At which thickness of a film with (110) faces does HfCo (CsCl type) have a density of states near the Fermi level of 0.705 states/eV per atom? A deviation of up to 0.001 states/eV per atom is accepted. The search uses PW91 calculations run in SIESTA 5.4.2. The crystal structures had been relaxed with PBE before these calculations. Runs are possible only at the following settings: 4.5, 6.7, 8.9 and 11.2 Å.

A first run at 4.5 Å gives 0.791 states/eV per atom. Run 1 used the outermost setting. The value was above the target. Settings past this end do not exist. The search therefore continues inward with 6.7 Å. This run gives 0.707 states/eV per atom. The target is still ahead in the same direction. The run at 8.9 Å gives 0.705 states/eV per atom. The condition is fulfilled. No further runs are needed.